The question was which of 16 crystals that contain carbon had a mean nearest-neighbour distance of 2.368 Å, within 0.020 Å. It was answered by PET-OMat-S calculations in UPET 0.3.1, one candidate after another. The table below gives the known mean atomic mass of each candidate.

| candidate | mean atomic mass (u) |
|---|---|
| Nb2CN (C2/m) | 53 |
| Ta2AlC (R-3m) | 100 |
| TaNbW2C4 (P2/m) | 86 |
| Nb4WCN4 (R3m) | 62 |
| Ti2CdC (P6_3/mmc) | 55 |
| Mn6ZnAgC2 (P4/mmm) | 53 |
| Si5Ge2C3 (Imm2) | 32 |
| Zr2TaC3 (P-3m1) | 67 |
| Si5SnPbC5 (P3) | 44 |
| Sc2Fe3Ru3C2 (P-4m2) | 58 |
| Hf2W2CN3 (P-6m2) | 97 |
| Si3Pb5C4 (Pm) | 97 |
| NbSi2C3 (I-4m2) | 31 |
| Mo2AlC (P6_3/mmc) | 58 |
| Si2GeC3 (P6_3mc) | 27 |
| Ta5W2C7 (R-3m) | 97 |

In earlier results for crystals that contain carbon, those with a higher mean atomic mass mostly also had a larger mean nearest-neighbour distance, and this trend guided the search. The search began with Zr2TaC3, whose mean nearest-neighbour distance came out as 2.293 Å. This was too low, so a crystal with a higher mean atomic mass came next: TaNbW2C4, with a mean atomic mass of 86 u. It gave 2.203 Å. The result for TaNbW2C4 moved away from the target, against the rule of thumb, so the mean atomic mass was not all that mattered. The search continued. To raise the value, a higher mean atomic mass was needed. Ta2AlC, with a mean atomic mass of 100 u, came next and gave 2.361 Å. This crystal satisfied the target within the tolerance, and no further candidates were checked.